## Crystals of space group Amm2 screened by band gap

Which of 12 crystals of space group Amm2 has a band gap of 3.256 eV, within 0.060 eV? The band gap is calculated with LDA+U in SIESTA, one candidate at a time. The table below gives the volume per atom of every candidate, taken from earlier calculations.

| candidate | volume per atom (Å³) |
|---|---|
| Ba2TiSnO6 | 13.1 |
| CrW2MoO12 | 13.1 |
| TiSnPb2O6 | 12.9 |
| Li8GeSnO8 | 9.8 |
| Li8SiSnO8 | 9.5 |
| Mg2CrMoO8 | 12.1 |
| Ca2TiSnO6 | 12.2 |
| HfTiSn2O6 | 13.0 |
| HfTiGe2O6 | 12.6 |
| Li8SnPbO8 | 10.5 |
| Li8ZrSnO8 | 10.3 |
| Li8TiSnO8 | 10.0 |

For crystals of space group Amm2, earlier results show that the band gap is mostly smaller where the volume per atom is larger. This helps in choosing which candidate to try.

The first candidate is Li8SiSnO8. Its band gap comes out as 3.382 eV. Too high. The search moves to a larger volume per atom and takes Li8GeSnO8 (9.8 Å³). Its result is 3.216 eV. That matches the target of 3.256 eV, so this is the crystal sought. The search stops here.